For Hf4Co7Ge6 (Im-3m), the biaxial strain in the (110) plane is to be found at which the density comes to 11.08 g/cm³ ± 0.03 g/cm³. Each setting is calculated with PET-OMat-S in UPET. Within this protocol, a run can be made at each of -2.4, -1.2, 0, +1.2 and +2.4 %, and at no setting outside this list.

We begin at +1.2 %, which yields 10.59 g/cm³. Because stretching a crystal usually lowers its density, a result that is too low tells us which side to search next. The protocol takes 0 % and obtains 10.76 g/cm³. Assuming a straight-line dependence through the last two runs, the target would be met at about −2.3 %. At −2.4 %, the nearest available setting, the result is 11.10 g/cm³. The result lies close enough to the target of 11.08 g/cm³, and the search stops after three runs.